### Band gap of Pt3TeSe4S (single layer) as a function of strain along a shortest lattice vector under uniaxial stress

The aim is to find the strain along a shortest lattice vector under uniaxial stress at which the band gap of Pt3TeSe4S (single layer) reaches 1.03 eV, within 0.01 eV. This is determined by calculations with PBE in CP2K. No settings other than -0.8, 0, +0.8 and +1.6 % are accessible to calculation.

The first run, at 0 %, gives 1.10 eV. The value lies above the target. To establish the direction, a second run is made at -0.8 %, with the result 1.03 eV. As this is within the tolerance of the target value, no further runs were made. The search required two runs.